To see where the transverse speed of sound of AlRu (CsCl type) comes to 3.862 km/s within 0.010 km/s, I varied the pressure and calculated each case with PBEsol in Quantum ESPRESSO. The settings available to me are 0, 3, 6 and 12 GPa, and nothing in between.

My first run, at 0 GPa, gave 3.805 km/s.

The value from my first run was too low, and that run had used the last setting available in that direction. That left one side only, so I tried 3 GPa and got 3.859 km/s. That falls within the tolerance, so I did not need further runs. It took two runs in all.